We want the strain along [1-100] under uniaxial stress at which Ga3AlAs4 (R3m) has a mean nearest-neighbour distance of 2.4561 Å, give or take 0.0003 Å. The runs below use PET-MAD-S 1.6 in UPET 0.3.1. You can't pick an arbitrary value here. Runs are possible only at -1, 0, +1 and +2 %.

At 0 % the result is 2.4552 Å. At this point the result is too low. The physics helps here: stretching a crystal usually moves its atoms apart. So +2 % is the sensible next step, and it returns 2.4576 Å.

The linear estimate through the last two runs is about +0.8 %. Running the nearest setting, +1 %, gives 2.4566 Å. This is a case where the available settings are simply too coarse. The results for the neighbours 0 % and +1 % bracket 2.4561 Å, but neither is within tolerance. The nearest is +1 %, at 2.4566 Å. A straight-line interpolation between the two suggests about +0.6 %.